At which biaxial strain in the (0001) plane does GaCuO2 (R-3m) attain a basal-plane lattice thermal conductivity at 300 K of 18 W/(m K), within 1 W/(m K)? The question was addressed by a series of PBEsol calculations in VASP. Only the settings -1.2, 0, +1.2 and +2.4 % can be used for the runs.

The first setting tested was 0 %, giving 21 W/(m K).
As the result lies above the target and the trend is not yet known, a second point was calculated at -1.2 %, with the result 24 W/(m K).
From a straight line through the last two points, the target is expected at approximately +1.2 %, so the nearest available setting, +1.2 %, was used next, giving 18 W/(m K).
The required value of 18 W/(m K) is reproduced within the tolerance. No further settings were tried.